This section records a search among 10 crystals of three elements for one with a heat capacity at 300 K of 24.13 J/(K·mol of atoms), with a tolerance of 0.30 J/(K·mol of atoms). Candidates are calculated one after another with PBEsol using Quantum ESPRESSO 7.5. For each candidate, the volume per atom is already known from previous calculations and is tabulated below.

| candidate | volume per atom (Å³) |
|---|---|
| ZrSiO4 (I4_1/a) | 9.78 |
| B3AsN2 (I-4m2) | 8.09 |
| NbAlIr2 (P4/mmm) | 14.45 |
| Sr2TeS (P4/mmm) | 31.63 |
| Be2TeSe (P-4m2) | 19.40 |
| CaCrO4 (I4_1/amd) | 13.50 |
| BaSnO3 (cubic perovskite) | 14.07 |
| TiInAg2 (Heusler) | 17.49 |
| GaBAs2 (P-4m2) | 17.78 |
| Ca4SeS3 (Pm-3m) | 23.06 |

In earlier results for crystals of three elements, a higher heat capacity at 300 K was mostly found where the volume per atom was larger. This relation, limited to crystals of three elements, is used to select candidates.

First, B3AsN2 is calculated, giving a heat capacity at 300 K of 12.91 J/(K·mol of atoms). Too low, so the search moves to a larger volume per atom. Sr2TeS, at 31.63 Å³, yields 25.02 J/(K·mol of atoms). Since the result exceeds the target, Ca4SeS3 is chosen next for its smaller volume per atom of 23.06 Å³. Its value is 23.67 J/(K·mol of atoms). Summary of the unsuccessful search: according to the rule used and the results to date, the required volume per atom lies between 23.06 Å³ and 31.63 Å³. No candidate left untried falls in that range. Closest value: 23.67 J/(K·mol of atoms), obtained for Ca4SeS3.